## Picking a crystal from crystals of space group Pmm2 by its mean nearest-neighbour distance

The task is to find, among 13 crystals of space group Pmm2, one whose mean nearest-neighbour distance is 1.913 Å, within 0.040 Å. Candidates are calculated one after another with PBE in VASP 6.6.1. Here are the candidates with their known mean atomic masses:

```
candidate    mean atomic mass (u)
TaNbMo2P4                      74
Ta3VO10                        54
Zr2SO3                         44
CuAg5Sb2                      106
ZrHfSiGe                       93
VGeSnC                         64
In3Pt3Sn2                     146
Y2AlBN4                        34
VWC2                           65
Hf2SiC                         99
ZnRuB4                         35
HfTa2VSi4                      88
Mg3Mn2Cd3O8                    41
```

For crystals of space group Pmm2, earlier results show that the mean nearest-neighbour distance is mostly larger where the mean atomic mass is higher. We let this guide the search.

The first candidate is Hf2SiC, with a mean nearest-neighbour distance of 2.425 Å.

The last value is too high. A lower mean atomic mass points to Ta3VO10, at 54 u, which gives 1.890 Å.

The value is within the tolerance, so the search ends with this crystal after two runs.